Adjusting the biaxial strain in the (001) plane to bring Fe2Co2NiPd3 (P2/m) to a target volume per atom

The task is to find the biaxial strain in the (001) plane for which the volume per atom of Fe2Co2NiPd3 (P2/m) equals 12.833 Å³, allowing 0.030 Å³. Runs are done with PW91 in SIESTA. Possible settings for the runs: -1.6, -0.8, 0, +0.8 and +1.6 % only.

First run at +0.8 %: 13.189 Å³.
As the value is too high and stretching a crystal usually gives it more volume, the search moves to −0.8 %. This gives 12.907 Å³.
The change was in the right direction but too small. Continued to −1.6 %, which gives 12.772 Å³.
Result: no setting found. −1.6 % and −0.8 % bracket the target of 12.833 Å³ but both miss it by more than the tolerance, and no setting lies between them. Best is −1.6 % (12.772 Å³). Linear estimate for the target: about −1.24 %.